### A hunt through films that contain silicon for a given ionisation energy

Can one of 11 films that contain silicon reach an ionisation energy of 6.83 eV? A match within 0.10 eV counts. We test candidates one after another with LDA, run in SIESTA 5.4.2. The atom positions and cell shapes come from an earlier relaxation with PBEsol.

Earlier calculations give the band gap of each candidate. The table lists them.

| candidate | crystal structure | film | band gap (eV) |
|---|---|---|---|
| Si2Ge(11-20) | P-3m1 | 3.9 Å, H-capped | 2.029 |
| CaAl2Si2(11-20) | P-3m1 | 8.3 Å | 0.334 |
| SiGe(001) | C2/c | 11.1 Å, H-capped | 1.136 |
| Ca2Si2As3Br3(010) | Cm | 8.2 Å | 1.116 |
| SiGeN2O(010) | Cc | 8.5 Å | 2.345 |
| In2Si2O7(110) | C2/m | 15.6 Å | 2.135 |
| MgSiP2(010) | Pna2_1 | 4.0 Å | 1.625 |
| Al4SiO8(001) | C2/m | 14.8 Å | 2.504 |
| Si3GeC2(100) | Imm2 | 9.4 Å | 0.525 |
| SiO2(001) | P4_12_12 | 8.8 Å | 3.672 |
| CsKSiF6(110) | F-43m | 6.1 Å | 7.110 |

Earlier results give a useful hint, at least for films that contain silicon. The band gaps and ionisation energies mostly move together. So a candidate with a larger band gap likely has a higher ionisation energy.

CaAl2Si2(11-20) comes first. It gives 3.81 eV.

That is too low. So the next crystal should have a larger band gap. We pick Al4SiO8(001), with 2.504 eV. It gives 6.94 eV.

Draw a straight line through the last two points. It reaches the target at a band gap of roughly 2.428 eV. SiGeN2O(010), at 2.345 eV, is the closest match left. It gives 6.77 eV.

So the search has found its crystal. It took three runs.